At which strain along [1-100] under uniaxial stress does the density of CuRhO2 (R-3m) come to 7.180 g/cm³, within 0.004 g/cm³? We answer this with calculations using PET-OMAD-S in UPET 0.3.1. The settings available for the runs were -1.6, -0.8, 0, +0.8 and +1.6 %, and no others.

We start at 0 %, which gives 7.160 g/cm³. The value so far is too low. Since stretching a crystal usually lowers its density, the next setting should lie on the side that corrects this, so we try -0.8 %, which gives 7.181 g/cm³. That is close enough to the target of 7.180 g/cm³, and the search stops after two runs.